### Reaching a set minimum direct gap in HfPtSi (half-Heusler) by varying the strain along [001] under uniaxial stress

Goal: find the strain along [001] under uniaxial stress at which HfPtSi (half-Heusler) has a minimum direct gap of 2.629 eV (±0.005 eV). All runs used HSE06@PBE in GPAW 26.7.0. The crystal structures used here were relaxed with PBE first. Runs are only available at 0, +1, +2 and +3 %.

First run at 0 %, result 2.687 eV.

The value from the first run, at the edge of the available settings, is too high. That leaves one direction only, and +1 % gives 2.658 eV.

A straight line through the last two runs reaches the target at about +2.0 %. The nearest available setting is +2 %, which gives 2.627 eV.

That is close enough, so the search stops after three runs.